The search looks among 16 crystals that contain aluminium for one with a formation energy of 0.59 eV/atom, to within 0.10 eV/atom. Candidates are calculated one after the other with MACE-MPA-0 in MACE.

The candidates and their volume per atom, as found in earlier calculations, are as follows.

| candidate | structure | volume per atom (Å³) |
|---|---|---|
| Al2CoRu | P2_1 | 13.2 |
| AlTlH4 | I-4m2 | 15.0 |
| AlNi2Mo | Heusler | 12.9 |
| Al2InCu3O6 | C2/m | 11.5 |
| Mn3Zn2Al | P4/mmm | 13.5 |
| BaHfAl2O6 | R32 | 11.2 |
| HfCrAlN3 | I4mm | 9.9 |
| AlGa3Sb3As | R3m | 28.3 |
| TiAlMo | half-Heusler | 18.7 |
| AlIn2Sb2P | I-4m2 | 30.6 |
| Al3Co2Cu3 | P-6m2 | 13.2 |
| AlGa3PN3 | P3m1 | 13.3 |
| Al3InSbAs3 | R3m | 26.2 |
| BaAl2SnO6 | R32 | 11.6 |
| Al2Co9Ge | P4/mmm | 11.3 |
| Al3In2CuO8 | Cm | 11.4 |

Earlier results for crystals that contain aluminium show that those with a larger volume per atom mostly have a higher formation energy. This guides the choice of the next candidate. The first candidate is AlGa3PN3, with a formation energy of −0.55 eV/atom. To bring the value up, a crystal with a larger volume per atom is chosen: TiAlMo, at 18.7 Å³. It gives 0.56 eV/atom. Since the value is within the tolerance, this crystal is the answer, and no further crystals need to be checked.